**Which of the crystals of four elements meets a target band gap?**

This study searches 8 crystals of four elements for a band gap of 1.55 eV within 0.10 eV. Each candidate is evaluated in turn with HSE03 as implemented in the unnamed code. Prior to these calculations, all structures were relaxed using r2SCAN.

Each candidate is listed below together with its mean atomic mass, which is known beforehand.

| candidate | mean atomic mass (u) |
|---|---|
| LiTi2BiO6 (R3) | 41 |
| ZrTiCo2P2 (P-4m2) | 53 |
| AlGaSbN (P3m1) | 58 |
| ZrTiCo2Sb2 (P-4m2) | 83 |
| ZrTiCo2Bi2 (P-4m2) | 112 |
| Ba3Ti2SnO9 (Cmmm) | 51 |
| SrCaTi2O6 (Cmmm) | 32 |
| ZrTiCo2As2 (P-4m2) | 68 |

In the case of crystals of four elements, earlier work shows that a higher mean atomic mass is largely associated with a smaller band gap, and the search is steered accordingly.

1. The initial calculation, for AlGaSbN, returns a band gap of 0.00 eV.
2. Since the result lies below the target, the next candidate should have a lower mean atomic mass. The choice is SrCaTi2O6 (32 u), giving 3.12 eV.
3. A linear estimate from the last two results suggests that the target corresponds to a mean atomic mass near 45 u. The nearest remaining candidate is LiTi2BiO6, with 41 u, which yields 3.79 eV.
4. The result for LiTi2BiO6 moved away from the target, contrary to the rule of thumb, indicating that the mean atomic mass alone does not determine the outcome. The search therefore continues. Since the result lies above the target, the next candidate should have a higher mean atomic mass. The choice is ZrTiCo2P2 (53 u), giving 1.60 eV.

This crystal therefore meets the criterion of 1.55 eV, and the search concludes after four runs.